## Selecting from crystals of space group P4/mmm by mean nearest-neighbour distance

Among 13 crystals of space group P4/mmm, the aim is a mean nearest-neighbour distance of 2.20 Å within 0.04 Å. Candidates are calculated one after another with SevenNet-l3i5 in SevenNet 0.13.0.

The mean atomic mass, already known, is listed for each candidate below.

| candidate | mean atomic mass (u) |
|---|---|
| Li2TaNbO6 | 38 |
| CoNi6Pd | 65 |
| MgAlHC | 16 |
| ZrNbGe2O6 | 43 |
| ZrAl | 59 |
| Pt2SeS | 125 |
| Cd3BN3 | 56 |
| ScHfN2 | 63 |
| NbAl | 60 |
| YTiAl2O6 | 29 |
| TiCuRu2 | 78 |
| Ba2CuHgO4 | 75 |
| RbLaHf2S6 | 77 |

Since earlier results for crystals of space group P4/mmm show a larger mean nearest-neighbour distance mostly where the mean atomic mass is higher, the candidates are chosen with this in mind. The first candidate is MgAlHC, with a mean nearest-neighbour distance of 2.09 Å. This is too low, so a crystal with a higher mean atomic mass comes next: YTiAl2O6, whose mean atomic mass is 29 u. It gives 1.98 Å. Contrary to the rule of thumb, the result for YTiAl2O6 is further from the target. The mean atomic mass alone does not settle the matter, and the search proceeds. The next candidate, ZrNbGe2O6, has a higher mean atomic mass (43 u), as the last result was too low. It gives 2.16 Å. This is the crystal that was looked for, and the search ends here.